Biaxial strain in the (0001) plane required for a target in-plane stress in TaNb6N7 (P-6m2)

Calculations with MACE-MPA-0, carried out in MACE, were used to determine the biaxial strain in the (0001) plane at which the in-plane stress of TaNb6N7 (P-6m2) equals 18.5 GPa within 2.0 GPa. Calculations are available only at the following settings: -2.4, -1.2, +1.2 and +2.4 %.

The search begins at −2.4 %, where the result is −20.4 GPa. As more stretching needs more tensile stress, and the value obtained so far was too low, the search continued with −1.2 %. The result was −9.7 GPa. From the last two points, a linear estimate puts the target at roughly +2.0 %. The nearest setting is +2.4 %, where the result is 17.5 GPa. The search therefore ends, having required three runs in total.